Which of 10 crystals that contain tin has a maximum zone-centre phonon frequency without LO shift of 749 cm⁻¹ within 20 cm⁻¹? Candidates are calculated one after the other with PBEsol in VASP.

The mean atomic mass of each candidate is already known and is listed below.

| candidate | structure | mean atomic mass (u) |
|---|---|---|
| SnPb4Se5 | I4/mmm | 134.24 |
| CuAgSn2 | P3m1 | 102.21 |
| ZrTiSn2O6 | P4/mmm | 47.25 |
| CdSnO3 | R-3 | 55.82 |
| Cd7Sn | P4/mmm | 113.20 |
| ZrHfGeSnO8 | I-4 | 49.09 |
| SiGeSn2O8 | P2/m | 38.84 |
| SrAg2Sn2 | I4/mmm | 108.16 |
| Si3Ge5Sn2 | C2 | 68.48 |
| InNiSn | half-Heusler | 97.41 |

In earlier results for crystals that contain tin, mean atomic mass and maximum zone-centre phonon frequency without LO shift mostly change in opposite directions. Candidates are chosen accordingly.

For InNiSn, the first candidate, the calculated maximum zone-centre phonon frequency without LO shift is 181 cm⁻¹. The result falls short of the target. The next candidate has a lower mean atomic mass: SiGeSn2O8 (38.84 u), which gives 837 cm⁻¹. A straight line through the last two results puts the target at a mean atomic mass of about 46.70 u. Of the remaining candidates, ZrTiSn2O6 comes nearest (47.25 u), and it gives 757 cm⁻¹. This is the required crystal. The search is complete after three runs.